### Determination of the biaxial strain in the (001) plane at which PtRu5 (Pmmn) attains a prescribed volume per atom

The aim is to find the biaxial strain in the (001) plane that brings the volume per atom of PtRu5 (Pmmn) to 13.44 Å³, within 0.02 Å³. This is done by a sequence of calculations with PBEsol in VASP. The settings open to calculation are restricted to -0.75, 0, +0.75 and +1.5 %.

The first run, at 0 %, gives 13.58 Å³. Because the current result is too high and stretching a crystal usually gives it more volume, the search proceeds to −0.75 %. The value found there is 13.45 Å³. This value lies within the tolerance of the target, so the search is concluded after two runs.